## Adjusting the strain along [11-20] under uniaxial stress to set the volume per atom of NaBiS2 (R-3m)

The search concerned NaBiS2 (R-3m): at which strain along [11-20] under uniaxial stress would its volume per atom be 23.662 Å³, within 0.010 Å³? It was carried out with PBEsol in Quantum ESPRESSO. Only the settings 0, +1, +2 and +3 % were open to calculation.

A first run was made at 0 %. It gave 23.468 Å³. The value obtained so far was too low. Since stretching a crystal usually gives it more volume, the next run used +1 %, which gave 23.568 Å³.

The last two runs, joined by a straight line, pointed to about +1.9 %. The next run was therefore made at +2 %, the nearest setting available, and gave 23.668 Å³. It fell within the tolerance, so the search stopped at this point.